## Pressure as a means of adjusting the minimum optical phonon frequency of ZrO2 (P4_2/nmc)

The aim was to find the pressure that brings the minimum optical phonon frequency of ZrO2 (P4_2/nmc) to 136 cm⁻¹, within 1 cm⁻¹. The calculations used PBEsol in the unnamed code. The accessible settings are restricted to 0, 1.5, 3 and 6 GPa.

The initial run at 0 GPa resulted in 115 cm⁻¹.

The search began at an extreme setting. That run gave a value below the target. All remaining candidates therefore lie on one side. The next run, at 1.5 GPa, gives 125 cm⁻¹.

The last two runs define a straight line that meets the target at roughly 3.1 GPa. The nearest setting we could use was 3 GPa, and it gave 135 cm⁻¹.

This lies within the tolerance of the target value. No further runs are needed.